### Finding the biaxial strain in the (0001) plane at which MoTe3O12 (R-3) attains a chosen volume per atom

The aim here is to find at which biaxial strain in the (0001) plane the volume per atom of MoTe3O12 (R-3) comes to 13.07 Å³, within 0.01 Å³. I answer this with optB88-vdW calculations in CP2K 2026.2. Calculations can be carried out only at the following settings: -0.5, 0, +0.5 and +1 %.

I started the search at 0 %, which gave 12.99 Å³. The value obtained so far was too low. Since stretching a crystal usually gives it more volume, I chose +0.5 % as the next setting, which gave 13.06 Å³. This lies within the tolerance around the target of 13.07 Å³, so I ended the search after two runs.